**On the choice of biaxial strain in the (001) plane that gives Cd2SeS (P-4m2) a desired band gap**

We ask what biaxial strain in the (001) plane brings the band gap of Cd2SeS (P-4m2) to 0.550 eV, allowing a deviation of 0.010 eV. The answer is sought through calculations with PBEsol in GPAW 26.7.0. It should be kept in mind that the available settings are restricted to 0, +1.5, +3 and +4.5 %, and no calculation can be performed between or beyond them.

We begin at +4.5 %, where the calculation gives 0.476 eV. The search began at an end of the available settings, where the result proved too low. With every remaining option on the opposite side, the natural next step was +3 %, and it produced 0.547 eV. This lies within the tolerance, and the search ends here.